The question addressed was at which biaxial strain in the (0001) plane the in-plane stress of BAs (P6_3/mmc) attains −7.37 GPa, within 1.00 GPa. It was answered by LDA calculations performed with CP2K. For this search, computations are limited to the settings -3, -1.5, +1.5 and +3 %.

The first run, at −3 %, gave −16.23 GPa. So far the result is too low. It is known that more stretching needs more tensile stress. Accordingly, +1.5 % is chosen as the next setting, and 6.36 GPa is obtained.

Drawing a straight line through the last two points yields about −1.2 % for the target. The next run was therefore performed at −1.5 %, giving −7.47 GPa. The target of −7.37 GPa is thus met within the tolerance, and the search is ended after three runs.